### What biaxial strain in the (0001) plane gives Ga2SeS (R3m) the density we want?

At which biaxial strain in the (0001) plane does the density of Ga2SeS (R3m) reach 4.60 g/cm³, give or take 0.01 g/cm³? Calculations with r2SCAN+D3(BJ) in VASP can answer that. Only -1, 0, +1 and +2 % are available as settings for the runs.

The first run, at 0 %, gives 4.53 g/cm³. Physics gives a clear hint here, since stretching a crystal usually lowers its density. As the value so far is too low, the next step is -1 %, which yields 4.59 g/cm³. This meets the target of 4.60 g/cm³ within the tolerance, so no further runs are needed. In all, the search took two runs.